Which shear strain between [0001] and [1-100] gives Co8Si3Ge5 (R3) the mean nearest-neighbour distance we want?

Calculations with SevenNet-0, run in SevenNet 0.13.0, are used here to find the shear strain between [0001] and [1-100] that brings the mean nearest-neighbour distance of Co8Si3Ge5 (R3) to 2.3388 Å within 0.0007 Å. Runs are possible at 0, +2.25, +4.5 and +6.75 %, and at no other settings.

The search opens at 0 %, with a result of 2.3407 Å.

With the first run at a limit of the range and its value too high, the remaining candidates all lie on one side. Trying +4.5 % next gives 2.3342 Å.

A linear estimate puts the target at about +1.3 %. With +2.25 % as the closest available setting, the calculation returns 2.3389 Å.

That is within the tolerance, so the search ends after three runs.